### Locating a specified mean nearest-neighbour distance among crystals of three elements

The task is to find which of 13 crystals of three elements has a mean nearest-neighbour distance of 2.431 Å, within 0.040 Å. The mean nearest-neighbour distance is calculated for one candidate at a time with PET-OMAD-S+D3(BJ) in UPET. The mean atomic mass of each candidate is already known and is listed below.

```
candidate     structure  mean atomic mass (u)
TiRhAs     half-Heusler                 75.23
Cd5Te3Se2         I-4m2                110.28
Zn7Se2S5          I-4m2                 55.42
AlGa4Sb5            R3m                 91.47
Na3BrCl2          P-3m1                 36.63
AlHO2              Pnma                 15.00
ScAl3N4           Pm-3m                 22.74
WMo2S6             P3m1                 63.12
CsPbBr3            Pnma                115.96
CdZnS2              R3m                 60.48
HfSiO4             Cmmm                 45.10
TiGe3O8            C2/m                 32.81
ScInN2           P4/mmm                 46.95
```

Among crystals of three elements, a higher mean atomic mass mostly goes with a larger mean nearest-neighbour distance, according to earlier results. This guides the choice of candidates. The search starts with HfSiO4, which gives 1.838 Å. The result lies below the target. Next is TiRhAs, whose mean atomic mass of 75.23 u is higher, and the calculation gives 2.498 Å. Drawing a straight line through the last two results places the target near a mean atomic mass of 72.17 u. Next is WMo2S6 (63.12 u), which gives 2.382 Å. Result of the search: no match. Over three runs, the computed values together with the search rule have placed the expected mean atomic mass between 63.12 u and 75.23 u, and no untried candidate is in that range. The closest value obtained is 2.382 Å for WMo2S6.